## How the strain along [0001] under uniaxial stress was adjusted to set the birefringence of Si3N4 (P6_3/m)

For Si3N4 (P6_3/m), we looked for the strain along [0001] under uniaxial stress at which the birefringence was 0.025, give or take 0.001. We ran PBE in VASP at one setting after another. We restricted ourselves to -0.5, 0, +0.5 and +1 %, because no calculations could be carried out at any other setting.

We started at 0 % and got 0.020. That was too low. To learn which way the value changed, we ran a second calculation at +0.5 %, which gave 0.025. This met the target of 0.025 within the tolerance, so we stopped.